Finding the strain along [1-100] under uniaxial stress that gives CaMg2Sb2 (P-3m1) the wanted mean nearest-neighbour distance

In this exercise, the strain along [1-100] under uniaxial stress is varied until the mean nearest-neighbour distance of CaMg2Sb2 (P-3m1) lies within 0.0010 Å of 2.8947 Å. The mean nearest-neighbour distance is calculated with MACE-MPA-0+D3(BJ) in MACE. Keep in mind that calculations are possible at -1.2, 0, +1.2 and +2.4 % only.

A first calculation at 0 % yields 2.9067 Å. So far the result is too high, and it is known that stretching a crystal usually moves its atoms apart. The search therefore continues with −1.2 % and obtains 2.8941 Å. Since this is within the tolerance, no further runs are needed. In total the search took two runs. Exactly 2.8947 Å corresponds, by interpolation between the runs, to about −1.14 %.